## The density of crystals of two elements: a targeted search

The question is which of 10 crystals of two elements has a density of 10.62 g/cm³, within 0.30 g/cm³. We calculate the density for one candidate at a time, with PBEsol in VASP 6.6.1. Before the search, the mean atomic mass of each candidate is available. The values are these:

```
candidate,mean atomic mass (u)
Al2Cu (I4/mmm),39
As2Se (I4_1/amd),76
NaY (CsCl type),56
SrIn5 (P6/mmm),110
ZrP2 (Pnma),51
TiO (P4_2/mmc),32
TiAl5 (P4/mmm),30
PbS (Cmcm),120
CuAu (P4/mmm),130
CaF3 (I4/mmm),24
```

The choice is guided by earlier results for crystals of two elements. In those, crystals with a higher mean atomic mass mostly show a higher density. We start with NaY and obtain a density of 2.99 g/cm³. That is too low, so a crystal with a higher mean atomic mass is next: CuAu, with a mean atomic mass of 130 u. It gives 15.25 g/cm³. A straight line through the last two results puts the target at a mean atomic mass of about 102 u. Of the remaining candidates, SrIn5 (110 u) comes nearest. It gives 6.38 g/cm³. Linear estimate from the last two points: a mean atomic mass of about 120 u. The closest remaining candidate is PbS, at 120 u, and it yields 7.89 g/cm³. The search ran for four runs and did not find the wanted crystal. Both the rule that steered it and the results so far call for a mean atomic mass between 120 u and 130 u. The list of untried candidates contains no crystal with a mean atomic mass in that range. The closest result was that of PbS, 7.89 g/cm³.